There are 16 crystals that contain gallium to choose from. We want a band gap of 4.333 eV, with a tolerance of 0.100 eV. GPAW computes one candidate at a time with HSE06@PBE. The crystal structures were relaxed beforehand with r2SCAN.

The table below lists the known mean atomic mass of each candidate.

```
candidate       structure  mean atomic mass (u)
AlGa4In3P8             Pm                  56.1
AlGaSe3              C2/m                  66.7
GaAlN2             Pca2_1                  31.2
Al2Ga4As3P3            P1                  54.2
GaAgHg2S4          Pmn2_1                  88.4
Al5GaAs6               Cm                  54.5
Al2GaIn3N6           P3m1                  46.0
Al3GaIn2Sb2As4         Cm                  77.0
Al5GaSb2P4             Cm                  47.7
GaP              wurtzite                  50.3
GaAgSe2             I-42d                  83.9
Ga8GeSnO16            P-1                  38.7
AlGaIn6N8              Cm                  56.1
AlGaBAs3             P3m1                  55.4
Li4AlGa3O8             P1                  24.5
HfGa2MoO8              Cm                  45.2
```

We limit the rule to crystals that contain gallium. For these, earlier results show that a higher mean atomic mass mostly means a smaller band gap. The next candidate is chosen accordingly.

The first candidate is AlGaBAs3. Its band gap comes out as 0.999 eV. The value falls short of the target. We pick a lower mean atomic mass. Li4AlGa3O8 has 24.5 u and yields 5.455 eV. The linear estimate from the last two results is a mean atomic mass of about 32.3 u. The closest remaining candidate is GaAlN2, with 31.2 u. Its result is 4.352 eV. This crystal meets the target of 4.333 eV. The search stops here.